Matching a required lattice parameter a among crystals of the CsCl type

Task: find which of 9 crystals of the CsCl type has a lattice parameter a of 3.12 Å, within 0.03 Å. Lattice parameter a is calculated one candidate at a time with PBEsol in the unnamed code. The candidates, with their known mean atomic mass:

| candidate | mean atomic mass (u) |
|---|---|
| CoBi | 133.96 |
| KCl | 37.27 |
| BaZn | 101.36 |
| RuAl | 64.03 |
| HfOs | 184.36 |
| LaN | 76.46 |
| TiS | 39.96 |
| NiTi | 53.28 |
| LiH | 3.97 |

Among crystals of the CsCl type, a higher mean atomic mass has mostly gone with a larger lattice parameter a in earlier results. The search uses this to choose candidates.

The first candidate is NiTi, with a lattice parameter a of 2.97 Å.

The value is too low. LaN, whose mean atomic mass is higher at 76.46 u, gives 3.12 Å.

That meets the target within the tolerance. This crystal is the one sought, and the search ends here.